# Crystals that contain oxygen screened for a given band gap

This page records a search among 15 crystals that contain oxygen for a band gap of 1.3 eV, within 0.2 eV. Each candidate is calculated in turn with PBEsol in SIESTA 5.4.2. For reference, formation energy is listed below for all candidates, taken from calculations made earlier.

| candidate | structure | formation energy (eV/atom) |
|---|---|---|
| TiGeO3 | cubic perovskite | -2.194 |
| SrPt2O6 | P-31m | -1.251 |
| Sc3AlGa4O12 | R3 | -2.735 |
| Mg2Zn3CdO6 | R3 | -1.827 |
| Ba3Ru2SnO9 | P-3m1 | -2.157 |
| SrLaAlO4 | I4mm | -3.377 |
| ZrNbGe2O6 | P4/mmm | -2.016 |
| ScAl2InO6 | Imm2 | -2.862 |
| ZrSi2GeO8 | P2/m | -2.575 |
| Ba3Zr2O7 | I4/mmm | -3.430 |
| YAlO3 | R32 | -3.235 |
| Sr2TaBiO6 | R-3 | -2.725 |
| HfSiO4 | P-3m1 | -2.860 |
| VWO4 | P2/c | -2.270 |
| LaTa2AgO7 | P4/mmm | -2.655 |

Previous calculations on crystals that contain oxygen mostly show a smaller band gap for those with a higher formation energy. The search was guided accordingly. First, YAlO3 is tried, giving 4.1 eV. The result is above the target. Ba3Ru2SnO9, whose formation energy is higher (-2.157 eV/atom), is calculated next, and 0.0 eV is obtained. The linear estimate from the last two results is a formation energy of about -2.499 eV/atom. The remaining candidate nearest to that is ZrSi2GeO8, at -2.575 eV/atom, and it gave 1.3 eV. The search is complete at this point. The crystal sought is this one, found after three runs.